## Searching among crystals that contain germanium for a given bulk modulus

Among 10 crystals that contain germanium, we look for one whose bulk modulus is 52 GPa, to within 7 GPa. Each candidate is calculated in turn with PET-OMat-S, using UPET 0.3.1. The table below lists the volume per atom of each candidate, as known from earlier calculations.

```
candidate           volume per atom (Å³)
Si4Ge (C2/m)                       20.98
PdPtSiGe (P2_1)                    16.51
WSiGe2O8 (Cmm2)                     9.97
ScGeSbSe4 (Cmme)                   25.30
SiGe3Sn2 (Cm)                      27.22
Mn3Fe6Si2Ge (Immm)                 11.07
Si5Ge6Sn (Pmm2)                    23.07
Hf2Ge2PI (P4mm)                    20.08
PtIrSiGe (Pmn2_1)                  15.61
SiGe6C3 (Cm)                       15.71
```

In earlier results for crystals that contain germanium, the crystals whose volume per atom is larger mostly have a bulk modulus that is lower. This trend guides the choice.

Starting with Si4Ge, we find a bulk modulus of 81 GPa. Too high. Following the rule of thumb, we choose Si5Ge6Sn, whose volume per atom of 23.07 Å³ is larger, and find 66 GPa. A straight line through the last two points meets the target at a volume per atom of about 25.02 Å³. The nearest candidate left, ScGeSbSe4 with 25.30 Å³, gives 52 GPa. Since the result is within the tolerance, the search has found its crystal.